Here is the search for a minimum direct gap of 5.931 eV, within 0.200 eV, among 16 crystals that contain barium. The minimum direct gap was calculated for one candidate at a time, with PBE0@PBE in GPAW 26.7.0. These calculations start from structures relaxed earlier with PBEsol. We already have the mean atomic mass for all of them, as listed here.

```
candidate                   mean atomic mass (u)
BaSrP4O12 (P2/m)                            30.0
BaZnF4 (Cmc2_1)                             46.5
BaSrLi2H6 (P4/mmm)                          24.5
Ba2InSbSe5 (Cmc2_1)                        100.7
BaSrZrHfO6 (Pmmm)                           59.1
BaNaHfBiO6 (F-43m)                          64.4
BaCaZrHfO6 (Pmmm)                           54.3
BaHf2PbO6 (Pmm2)                            79.8
Ba2NCl (R-3m)                               81.0
Ba2AgSb (Heusler)                          126.1
BaAlSiH (P3m1)                              48.4
BaLiCl3 (cubic perovskite)                  50.1
BaCl2 (Pnma)                                69.4
Ba3P2O8 (R-3m)                              46.3
BaO (rock salt)                             76.7
BaZr2PbO6 (P4/mmm)                          62.3
```

I chose candidates with one trend in mind: in earlier results for crystals that contain barium, those with a higher mean atomic mass tend to have a smaller minimum direct gap.

1. Ba2NCl was calculated first and gave a minimum direct gap of 2.697 eV.
2. Since the result is below the target, I picked Ba3P2O8, whose mean atomic mass is lower, at 46.3 u. It came out at 7.909 eV.
3. A straight line through the last two results puts the target at a mean atomic mass of about 59.5 u. Of those left, BaSrZrHfO6 comes nearest with 59.1 u, and it gave 6.041 eV.

So this is the crystal in question, and the search ended after three runs.